## Target minimum direct gap within a group of crystals of space group R3 that contain oxygen

Target: a minimum direct gap of 4.584 eV, within 0.080 eV. Candidates: 8 crystals of space group R3 that contain oxygen. Each is calculated in turn with vdW-DF-cx in SIESTA 5.4.2. Before these calculations, all structures had been relaxed with PBEsol.

The table lists the mean atomic mass of all candidates, known beforehand.

```
candidate  mean atomic mass (u)
Al2GeSnO6                 34.13
Al2SiSnO6                 29.68
HfAl2SnO6                 44.72
Li2ZrWO6                  38.49
LaY3O6                    50.16
Ti2GaCuO6                 32.50
Li2TaNbO6                 38.37
Zn2GeSnO6                 41.81
```

For crystals of space group R3 that contain oxygen, mean atomic mass and minimum direct gap mostly rise together: a higher mean atomic mass, a larger minimum direct gap. This guides which candidate comes next.

Starting with Li2ZrWO6 gives a minimum direct gap of 3.179 eV.

This is too low. The next candidate is HfAl2SnO6, whose mean atomic mass is higher, at 44.72 u. It gives 3.007 eV.

HfAl2SnO6 goes against the rule of thumb. Its result is further from the target. The mean atomic mass alone does not decide. The search continues. Since the value is too low, LaY3O6 is tried next, having a higher mean atomic mass of 50.16 u. It yields 4.532 eV.

That matches 4.584 eV. Search done after three runs.